PBE+D3 calculations in SIESTA 5.4.2 are used to find, among 12 crystals that contain indium, one with an effective electron mass of 0.11 mₑ. A result within 0.01 mₑ counts as a match. Candidates are calculated one by one. Before these calculations, each structure had been relaxed with PBEsol.

Earlier calculations provide these values of the band gap:

```
candidate          band gap (eV)
Al3In2As2P3 (Cm)            1.10
Al2Ga2InP5 (Imm2)           1.44
AlGaInN3 (P2_1)             1.86
AlInHgTe4 (I-4)             1.18
AlGa2InO6 (R3)              2.64
AlGa2InO6 (Cm)              2.32
AlGaIn2Sb4 (I-4)            0.35
In2SiGeO7 (Cm)              2.41
AlInO3 (R3c)                2.52
ZnIn2Se4 (Aem2)             1.03
Al2GaInO6 (R3)              3.21
AlInCdO4 (R3m)              1.04
```

For crystals that contain indium, the band gap and the effective electron mass mostly rise together. Earlier results show this. The choice of the next candidate follows it.

First candidate: Al2GaInO6, with an effective electron mass of 0.29 mₑ. Above the target. The search turns to AlGaInN3, whose band gap is 1.86 eV, a smaller value. Its result is 0.20 mₑ. Linear estimate from the last two results: band gap of about 0.51 eV. Nearest remaining candidate: AlGaIn2Sb4, at 0.35 eV. Result: 0.02 mₑ. A linear estimate from the last two results gives a band gap of about 1.10 eV. The closest remaining candidate is Al3In2As2P3, at 1.10 eV. The result is 0.34 mₑ. Too high. ZnIn2Se4 is chosen next for its smaller band gap of 1.03 eV. The result is 0.11 mₑ. This crystal is the match. The search took five runs.